To find an elastic constant C33 of 272.5 GPa, within 10.0 GPa, among 9 crystals of four elements, we calculate the elastic constant C33 of single candidates in turn, with PBE in VASP 6.6.1. Earlier calculations have already provided the formation energy for all candidates. They are collected in the following table.

| candidate | structure | formation energy (eV/atom) |
|---|---|---|
| Al2GaInSb4 | P-4m2 | -0.1424 |
| Li2TaPO6 | R-3 | -2.3189 |
| NaLaTi2O6 | P4/mmm | -3.0606 |
| Cd3Hg2Te4Se | I-4m2 | -0.3600 |
| AlGaIn4Sb6 | P3m1 | -0.1168 |
| Ba2SrTi3O9 | P3m1 | -3.1134 |
| AlGaIn2S6 | P-6m2 | -0.5875 |
| ZrHfNi2Sn2 | R3m | -0.6621 |
| Cd3TeSeS | P3m1 | -0.5397 |

Earlier results for crystals of four elements show that those with a higher formation energy mostly have a lower elastic constant C33. We use this to guide the choice.

We begin with Al2GaInSb4, for which the calculation gives 69.2 GPa. We fall short of the target, so the next candidate is Li2TaPO6, with a lower formation energy of -2.3189 eV/atom. Its result is 311.4 GPa. Too high, then, and so the next candidate should have a higher formation energy. We take ZrHfNi2Sn2 (-0.6621 eV/atom) and find 217.8 GPa. With three runs completed, the search has found nothing, and it is worth seeing why it stops. The rule guiding the search, applied to the results so far, calls for a formation energy between -2.3189 eV/atom and -0.6621 eV/atom when aiming at 272.5 GPa. No untried candidate falls between those values. The closest we came was 311.4 GPa, for Li2TaPO6.